### Finding the biaxial strain in the (010) plane that gives Si3Ge3N8 (Pm) a chosen minimum direct gap

The question is at which biaxial strain in the (010) plane the minimum direct gap of Si3Ge3N8 (Pm) reaches 4.520 eV. A tolerance of 0.030 eV is allowed. Calculations with HSE06@PBE in GPAW 26.7.0 answer it. The structures used here come from a relaxation with PBEsol. Only the following settings can be computed: -0.8, 0, +0.8 and +1.6 %.

A run at 0 % comes first. It returns 4.922 eV. The result exceeds the target. We need a second point to see the trend. At -0.8 %, the value is 5.080 eV. A linear estimate puts the target at about +2.04 %. The closest setting we can use is +1.6 %. This yields 4.516 eV. The target of 4.520 eV is met within the tolerance. The search stops here.